### Screening films with (100) faces for a target ionisation energy

Among 14 films with (100) faces, the search looks for one with an ionisation energy of 6.88 eV, within 0.10 eV. Each candidate is calculated separately with HSE06@PBE in GPAW 26.7.0. Before these calculations, all structures had been relaxed with PBE. Values of the band gap, known from earlier calculations, are available for every candidate:

| candidate | crystal structure | film | band gap (eV) |
|---|---|---|---|
| Pd3Pt3Se2S4(100) | – | 9 Å, Se at the surface | 0.861 |
| AlGa2Sb3(100) | Imm2 | 8.8 Å | 1.244 |
| GeO2(100) | rutile | 9.0 Å | 3.600 |
| In2Se3(100) | Imm2 | 8.3 Å | 2.380 |
| Si2CN4(100) | Aea2 | 11.1 Å | 5.128 |
| Al2InAs2P(100) | Imm2 | 6.1 Å | 1.063 |
| SrI2(100) | Pnma | 12.6 Å | 4.790 |
| Al2O3(100) | – | 12 Å, Al at the surface | 6.047 |
| Al2GaAsN2(100) | P2_1 | 15.5 Å | 2.459 |
| Ag3BrCl2(100) | Immm | 8.0 Å | 2.563 |
| Zr2SiSnO8(100) | I-4m2 | 10.2 Å | 4.300 |
| MgSiN2(100) | Pna2_1 | 8.0 Å | 3.382 |
| HfSnO4(100) | Cmmm | 13.7 Å | 2.982 |
| Al4N3F3(100) | C2 | 4.1 Å | 1.599 |

Earlier results for films with (100) faces show that those with a larger band gap mostly have a higher ionisation energy. The search uses this to choose the next candidate.

First calculated is In2Se3(100). Its ionisation energy comes out as 6.59 eV. The result is too low, so the next candidate has a larger band gap: Ag3BrCl2(100), with 2.563 eV. It gives 6.90 eV. With this value inside the tolerance, the crystal is the one sought, and the workflow finishes after two runs.